# Screening of crystals that contain scandium for a prescribed effective hole mass

Among 11 crystals that contain scandium, one with an effective hole mass of 0.591 mₑ within 0.010 mₑ is searched for. Each candidate is calculated in turn with r2SCAN using the unnamed code.

The table below lists the minimum direct gap of every candidate, as obtained in earlier calculations.

```
candidate   structure  minimum direct gap (eV)
YScAl2N4       P4/mmm                      0.8
KScZr2O6       P4/mmm                      2.4
YSc5In2N8         R3m                      1.7
ScGa5N6          P3m1                      2.5
Sc4InBN6         P3m1                      1.1
Sc2AlIn2N5       R-3m                      2.4
ScAuO2           R-3m                      2.3
YScInN3          I4mm                      1.1
LaYSc2O6       P4/mmm                      3.1
Sc3AlGa2N6         Cm                      2.6
ScAl2B2N5         R3m                      3.3
```

Earlier results for crystals that contain scandium show that those with a larger minimum direct gap mostly have a larger effective hole mass. This is used to guide the choice of candidates.

The search starts with ScAl2B2N5, for which 0.742 mₑ is obtained. The result is too high. Sc3AlGa2N6, whose minimum direct gap is smaller at 2.6 eV, follows and gives 0.650 mₑ. The linear estimate based on the last two results is a minimum direct gap of 2.2 eV. ScAuO2, with 2.3 eV, is the closest candidate left, and 0.405 mₑ is obtained. From a straight line through the two latest results, a minimum direct gap of about 2.5 eV is expected. Of the remaining crystals, ScGa5N6 (2.5 eV) is nearest, giving 0.587 mₑ. The search among the crystals ends here, since this one fulfils the condition.